Finding a match in density among crystals of two elements

The goal is to find, among 10 crystals of two elements, a crystal whose density is 8.744 g/cm³ to within 0.300 g/cm³. The density was computed with PBE in the unnamed plane-wave code, candidate by candidate. Here are the candidates with their known mean atomic mass:

\begin{tabular}{lr}
\hline
candidate & mean atomic mass (u) \\
\hline
Cd2Se3 (P3m1) & 92.3 \\
Ru2Mo (P6\_3/mmc) & 99.4 \\
WS (NiAs type) & 108.0 \\
TaAs3 (R-3m) & 101.4 \\
Mg5O (P3m1) & 22.9 \\
InPd (rock salt) & 110.6 \\
Zr2B (CdI2 type) & 64.4 \\
Ta2H3 (P4/mmm) & 73.0 \\
PtS2 (P4\_2/mmc) & 86.4 \\
Zn2S (P3\_121) & 54.3 \\
\hline
\end{tabular}

What helps here is that, in earlier results for crystals of two elements, a higher mean atomic mass has mostly come with a higher density. So the mean atomic mass can guide which one to check.

Starting with PtS2, the calculated density is 6.354 g/cm³.

Too low means going to a higher mean atomic mass. For TaAs3 (mean atomic mass 101.4 u) the result is 8.756 g/cm³.

This one meets the target of 8.744 g/cm³, so the search ends here after two runs.